The question here is at which biaxial strain in the (10-10) plane the mean nearest-neighbour distance of Al5GaN6 (P31m) reaches 1.927 Å, within 0.001 Å, and we answer it with MACE-MPA-0 calculations in MACE. Runs are only possible at the following settings: 0, +1, +2 and +3 %.

Starting from 0 %, the result is 1.908 Å.

Our current value is too low. Physics points the way here: stretching a crystal usually moves its atoms apart. Following that, we moved to +2 % and obtained 1.921 Å.

The linear estimate from the last two runs is about +2.9 %. The closest setting we can use is +3 %, which yields 1.927 Å.

This lies within the tolerance of the target, so the search ends here, after three runs.